Calculations with PBEsol, performed in GPAW, are used to locate the share of Ni replaced by Co at which AlNi (CsCl type) has a lattice parameter a of 2.87 Å, within 0.01 Å. Within this study, a crystal can be computed at 0, 50, 75 and 100 % only.

Starting at 75 % gives a value of 2.84 Å. The value falls short of the target. Since one point alone gives no direction, a further run follows at 50 %, yielding 2.85 Å. The two latest results, joined by a straight line, suggest about 0 %. At 0 %, the closest available value, the calculation gives 2.87 Å. The result falls within the tolerance, which concludes the search.

The following table summarises each of these runs in turn, from the first to the last.

```
share replaced (%)	a (Å)
75	2.84
50	2.85
0	2.87
```